Search over biaxial strain in the (11-20) plane for a target band gap in CdTe (wurtzite)

The question here is at which biaxial strain in the (11-20) plane the band gap of CdTe (wurtzite) reaches 1.232 eV, within 0.020 eV. We answer it with calculations using HSE06 in the unnamed plane-wave code. Results can be looked up for the settings 0, +1, +2 and +3 %, but not for any intermediate setting.

The search begins with a run at 0 %. The result is 1.541 eV. The first run was made at an extreme setting, and the result was above the target. Only one side of the range is left to try. With +1 % the value is 1.441 eV. A straight line through the two latest points meets the target at roughly +3.1 %, so the next run is at the nearest available setting, +3 %. It yields 1.222 eV. At +3 % we get 1.222 eV, which is close enough to 1.232 eV. The search is finished after three runs.